This part searches for a value of the biaxial strain in the (0001) plane that brings the minimum direct gap of MgCdSiGeO6 (R3) to 2.676 eV. Results within 0.020 eV count as a match. The method is PBE, and the program is GPAW 26.7.0. Runs are possible only at the following settings: 0, +0.75, +1.5 and +2.25 %.

The first run, at 0 %, gives 2.879 eV. A value above the target at the end of the range leaves only one direction open. The run with +1.5 % comes next and gives 2.676 eV. With 2.676 eV, the run at +1.5 % is close enough to 2.676 eV. This took two runs.